Among 11 crystals of three elements, one with a minimum direct gap of 3.86 eV (tolerance 0.10 eV) is wanted. Candidates are calculated singly with PW91 in VASP. Earlier calculations give the following values of formation energy for the candidates.

```
candidate         formation energy (eV/atom)
LaAlO3 (P3m1)                         -2.870
ScAlO3 (C2/c)                         -3.281
MoTe2O9 (Cmmm)                        -1.208
TaSbO5 (Pm)                           -2.106
MgGa2O4 (spinel)                      -2.214
Si3Ge4Sn (P-4m2)                       0.067
BaTiO3 (P4mm)                         -3.208
LaYO3 (P3m1)                          -3.561
Mg3SeS2 (P3m1)                        -1.402
Al2SbP (R3m)                          -0.349
ZrSiO4 (Cmmm)                         -2.918
```

Among crystals of three elements, a higher formation energy has mostly gone with a smaller minimum direct gap in earlier results. The search uses this to pick candidates.

First, MoTe2O9 is calculated, giving a minimum direct gap of 1.36 eV. The result is below the target. We move to a lower formation energy and try LaYO3 (-3.561 eV/atom), which gives 4.43 eV. The last two results, on a straight line, reach the target at a formation energy of about -3.124 eV/atom. We take BaTiO3 (-3.208 eV/atom), the nearest remaining, and get 2.27 eV. Joining the last two results by a straight line gives a formation energy of about -3.468 eV/atom. ScAlO3, with -3.281 eV/atom, is nearest among those left and yields 3.93 eV. It is the crystal that was looked for, found after four runs.